# Which of the crystals of space group P6_3/mmc that contain carbon has the wanted volume per atom

I searched 17 crystals of space group P6_3/mmc that contain carbon for a volume per atom of 13.530 Å³, allowing 0.300 Å³ either way, calculating one candidate at a time with SevenNet-0 in SevenNet.

The table below gives the known mean atomic mass of every candidate.

```
candidate	mean atomic mass (u)
Hf2GaC	109.7
Nb3Al3C5	38.2
V2GeC	46.6
Zr2TiC	60.6
Ti2Mo2SiC3	44.0
AgC	59.9
Nb4SiC3	54.5
GaMo2C	68.4
Zr3Al3C5	37.7
ZrW3C2	111.1
Hf2InC	121.0
Ta3AlC2	99.0
Zr2AlC	55.4
Ta3Al3C5	62.2
Nb2InC	78.2
Ti2AlC	33.7
Zr2SnC	78.3
```

Earlier results show that, among crystals of space group P6_3/mmc that contain carbon, a higher mean atomic mass mostly goes with a larger volume per atom. This guided which candidate I tried next. I started with Nb4SiC3, whose volume per atom came out as 12.803 Å³. Too low. I picked Ta3Al3C5 next, with a higher mean atomic mass of 62.2 u, and obtained 11.475 Å³. With Ta3Al3C5 the value moved away from the target, which the rule of thumb did not predict. The mean atomic mass is not the whole story, and I continued. Since the result was too low, the next candidate needed a higher mean atomic mass. I chose Nb2InC, with 78.2 u, and got 16.159 Å³. The last two results place the target at a mean atomic mass of about 69.2 u on a straight line. Nearest among the remaining crystals is GaMo2C (68.4 u), which gave 13.543 Å³. That matches the target of 13.530 Å³ within the tolerance, which makes this crystal the one sought. The search took four runs.